The aim is the biaxial strain in the (010) plane at which Zn2SeS (Pmn2_1) has a density of 4.81 g/cm³, to within 0.01 g/cm³. Calculations use PBE+D3(BJ) in VASP 6.6.1. Only the settings -0.8, 0, +0.8 and +1.6 % are available for calculation, and no values in between can be run.

The first run, at 0 %, gives 4.77 g/cm³.

It is known that stretching a crystal usually lowers its density. Because the current value is too low, the next run used -0.8 % and obtained 4.81 g/cm³.

Since the result is within the tolerance, the search ends.